Finding a crystal with a required formation energy among crystals that contain selenium

The task is to find, among 8 crystals that contain selenium, a crystal whose formation energy is −0.3066 eV/atom, allowing a deviation of 0.0300 eV/atom. We calculate the candidates one after another with PET-OMAD-S in UPET 0.3.1. The table below gives the mean atomic mass of each candidate, which is known in advance.

| candidate | mean atomic mass (u) |
|---|---|
| MgHgTeSe (Pmm2) | 107.9 |
| BeCd3TeSe3 (P3m1) | 88.8 |
| Pb4Te2SeS (R3m) | 149.4 |
| ZnHgSe2 (Pmn2_1) | 106.0 |
| Mg2CdSe2S (Cmc2_1) | 58.5 |
| ZrHfSi2SeS (Imm2) | 72.8 |
| MgZn2Se3 (I-4m2) | 65.3 |
| BeCd2TeSe2 (P3m1) | 86.6 |

For crystals that contain selenium, earlier results suggest a simple rule: where the mean atomic mass is higher, the formation energy is mostly higher as well. We let this rule guide the search. We begin with MgZn2Se3. Its formation energy comes out as −0.8422 eV/atom. Because this is too low, the next run is for MgHgTeSe, a crystal with a higher mean atomic mass (107.9 u). It yields −0.5703 eV/atom. The last two results define a straight line, which reaches the target at a mean atomic mass of approximately 149.2 u. The remaining candidate nearest to this is Pb4Te2SeS, with 149.4 u, and it gives −0.2724 eV/atom. At this point the search has no crystal to propose. With −0.3066 eV/atom as the goal, the results so far and the rule we followed indicate a mean atomic mass between 107.9 u and 149.4 u for the wanted crystal. None of the remaining candidates has a value in that range. For reference, the closest result was that of Pb4Te2SeS, at −0.2724 eV/atom.